## Selection of crystals that contain chlorine by Debye temperature

Calculations with PBEsol in GPAW are made, one candidate after another, to find which of 12 crystals that contain chlorine reaches a Debye temperature of 189.4 K within 9.0 K.

The following table gives the mean atomic mass of every candidate, which is available beforehand:

```
candidate                   mean atomic mass (u)
CsSrBrCl2 (P4mm)                           74.27
Li8I7Cl (Fm-3m)                            61.20
CsGaCl3 (cubic perovskite)                 61.80
Ca3AsCl3 (Pm-3m)                           43.07
CuCl (zinc blende)                         49.50
RbCl (rock salt)                           60.46
CsTiTlCl6 (P3m1)                           66.43
AgCl (rock salt)                           71.66
AgCl (zinc blende)                         71.66
Cs2AlInCl6 (Fm-3m)                         62.03
Li2HCl (R-3m)                              12.58
Na4Br3Cl (Pm-3m)                           45.89
```

The choice follows a trend seen in earlier results for crystals that contain chlorine, in which a higher mean atomic mass mostly goes with a lower Debye temperature.

The first candidate is CsSrBrCl2, for which the Debye temperature comes out as 158.5 K.

Since the value is too low, AgCl (rock salt) is calculated next, its mean atomic mass (71.66 u) being lower. The result is 141.2 K.

Against the expected tendency, AgCl (rock salt) lies further from the target. Evidently the mean atomic mass does not determine the result alone. The search proceeds. Being too low, this result points to a crystal with a lower mean atomic mass. The choice falls on Cs2AlInCl6 (62.03 u), which yields 173.8 K.

On a linear estimate from the two most recent results, the target corresponds to a mean atomic mass near 57.42 u. The closest remaining candidate is RbCl, at 60.46 u. Its result is 174.3 K.

This is too low, so a crystal with a lower mean atomic mass is taken next: CuCl, whose mean atomic mass is 49.50 u. It gives 194.0 K.

This value agrees with the target of 189.4 K within the tolerance, so this crystal is the one sought.